The question here is which biaxial strain in the (0001) plane gives W4Se5S3 (P3m1) a mean nearest-neighbour distance of 2.483 Å, within 0.001 Å. We calculate the mean nearest-neighbour distance with GFN1-xTB, using tblite. For this question, the available settings are -2, -1, 0, +1 and +2 %, and we cannot compute any values in between.

We begin with a run at 0 %, which gives 2.476 Å. The current value is too low, and stretching a crystal usually moves its atoms apart. The next setting is therefore +2 %. It returns 2.490 Å. Drawing a straight line through the last two results, we place the target at about +1.0 %. At +1 %, the nearest setting we can use, the result is 2.483 Å. This lies within the tolerance of the target, so the search ends after three runs.